Tuning the volume per atom of Cs2SnI3Cl3 (Fmm2) by share of Cl replaced by Br

We look for the share of Cl replaced by Br that brings the volume per atom of Cs2SnI3Cl3 (Fmm2) to 43.9 Å³, to within 0.1 Å³, calculating with PBE in the unnamed code. Calculations were possible only at 0, 33.3, 66.7 and 100 %.

We start at 33.3 %, which gives 43.3 Å³.

The result falls short of the target, and one run gives no direction, so the next run is at 0 %. It gives 42.6 Å³.

Drawing a straight line through the last two results, we expect the target at about 62 %. The nearest setting we can use is 66.7 %. It gives 43.9 Å³.

That is close enough to the target of 43.9 Å³, and the search stops after three runs.